The task is to find, among 13 crystals that contain titanium, a crystal whose formation energy is -3.16 eV/atom to within 0.10 eV/atom. Candidates are computed one by one with MACE-MPA-0 in MACE.

The mean nearest-neighbour distance of each candidate is known from earlier calculations and is listed below.

```
candidate   structure  mean nearest-neighbour distance (Å)
SrTiO3         I4/mcm                                 2.12
Hf2TiNb3N6       P3m1                                 2.19
TiRuSi4          R-3m                                 2.46
Ca2TiSnO6        Pmm2                                 2.03
TiIrO4           Cmmm                                 2.00
Ti4Al3Si5          Cm                                 2.56
TiRu2W         P4/mmm                                 2.64
Ti4CN            Cmmm                                 2.09
TiO2         P6_3/mmc                                 1.82
ZrHfTi2N4        Pmmm                                 2.20
La2MgTiO6         R-3                                 2.07
TiAl2Ru3       P4/mmm                                 2.62
Sr2LaTiO6       Fm-3m                                 2.20
```

The choice is guided by what earlier results show for crystals that contain titanium, namely that a larger mean nearest-neighbour distance mostly comes with a higher formation energy.

The search begins with Ti4Al3Si5, which gives -0.49 eV/atom. The result lies above the target. We therefore move to TiIrO4, with a smaller mean nearest-neighbour distance of 2.00 Å, and obtain -1.95 eV/atom. To bring the value down, we pick TiO2, whose mean nearest-neighbour distance of 1.82 Å is smaller. This yields -3.16 eV/atom. This is the crystal we were looking for, and the search ends here.